Candidates among crystals of space group Pmm2 that contain platinum for a wanted maximum atomic spin moment

I looked for a maximum atomic spin moment of 3.435 μB, within 0.020 μB, among 8 crystals of space group Pmm2 that contain platinum. Each candidate was calculated in turn, using LDA in SIESTA 5.4.2. The structures were relaxed first, with PBEsol. These calculations used them as they were. Below is what earlier calculations give for the density of states near the Fermi level of each candidate.

```
candidate    DOS within 0.2 eV of the Fermi level (states/eV per atom)
FeNi6Pt                                                          1.262
Mn2FeNi4Pt                                                       1.272
MnNi2Pt                                                          1.258
Mn2Ni4PdPt                                                       1.136
CoNi6Pt                                                          1.514
MnNi6Pt                                                          1.480
Fe2Ni2PdPt3                                                      0.963
Mn2CoNi4Pt                                                       1.269
```

For crystals of space group Pmm2 that contain platinum, earlier results show a clear trend. A higher density of states near the Fermi level usually means a smaller maximum atomic spin moment. So I picked candidates with that in mind.

I started with FeNi6Pt, which gave 2.860 μB.

The result was below the target. So I went to a lower density of states near the Fermi level and chose Mn2Ni4PdPt (1.136 states/eV per atom). That gave 3.437 μB.

That matches 3.435 μB within the tolerance. This is the one. It took two runs.